Our aim is a crystal with a density of 9.63 g/cm³, within 0.30 g/cm³, among 12 crystals that contain palladium. We calculate candidates one after the other with r2SCAN in the unnamed code. We already know the mean atomic mass of all candidates, as the following table shows.

| candidate | mean atomic mass (u) |
|---|---|
| HfTiPd6 (P4/mmm) | 108.1 |
| NiPdGe2 (Pmc2_1) | 77.6 |
| Pd3Sn (Cu3Au type) | 109.5 |
| HfPdSi2 (Pmc2_1) | 85.3 |
| PdTe (NiAs type) | 117.0 |
| Ni3PdIr4Si5Ge3 (Pm) | 88.1 |
| TaPd (R-3m) | 143.7 |
| TiPdSi2 (Pmmm) | 52.6 |
| PdPtSi4 (Fdd2) | 69.0 |
| Cu4PdSn (C2) | 79.9 |
| Au2Pd (I4/mmm) | 166.8 |
| NbPd (P4/nmm) | 99.7 |

The search relies on earlier results for crystals that contain palladium, in which a higher mean atomic mass mostly comes with a higher density.

First we calculate Ni3PdIr4Si5Ge3 and obtain 10.39 g/cm³.

To bring the value down, we take Cu4PdSn, a crystal with a lower mean atomic mass of 79.9 u. The result is 9.70 g/cm³.

This crystal is the one the search looks for, so it ends here.